### Worked example: the share of As replaced by Sb at which Ga2In2As3P (Pmm2) reaches a given volume per atom

The task is to find the share of As replaced by Sb at which Ga2In2As3P (Pmm2) has a volume per atom of 31.028 Å³, within 0.200 Å³. Each trial is a PBE calculation in SIESTA. It should be borne in mind that the computations are limited to 0, 16.7, 50, 83.3 and 100 %.

Starting at 83.3 %, the result is 30.113 Å³. The result falls short of the target, and one run gives no sense of direction, so the next trial is at 100 %. It returns 30.942 Å³. This meets the target of 31.028 Å³ within the tolerance, and the search ends after two runs.